### Screening crystals that contain aluminium for a target effective electron mass

I want to find which of the 12 crystals that contain aluminium reaches an effective electron mass of 0.180 mₑ, within 0.010 mₑ. To answer this I calculate one candidate at a time with PBE+D3(BJ) in SIESTA. The crystal structures were relaxed beforehand with PBE. The candidates and their band gaps, taken from earlier calculations, are listed below.

| candidate | band gap (eV) |
|---|---|
| InAlN2 (Pmn2_1) | 1.07 |
| Al2Ga3As4P (R3m) | 0.83 |
| Al3InO6 (Cm) | 3.02 |
| AlGa2InO6 (Cm) | 1.99 |
| Al5InAsP5 (R3) | 1.88 |
| Al2GaInO6 (Cm) | 2.58 |
| AlGa2As2P (P3m1) | 0.88 |
| AlIn5AsP5 (P1) | 0.82 |
| MgAlInO4 (R3m) | 2.43 |
| Al4InAs2P3 (R3m) | 1.35 |
| Al3In3AsP5 (P1) | 1.50 |
| AlInO3 (R32) | 2.29 |

My choice follows a trend from earlier results for crystals that contain aluminium: a larger band gap mostly means a larger effective electron mass. For Al3In3AsP5, the first candidate, I get 0.230 mₑ. Above the target, so next comes InAlN2, whose band gap is smaller at 1.07 eV. It gives 0.175 mₑ. That matches the target of 0.180 mₑ, and the search ends after two runs.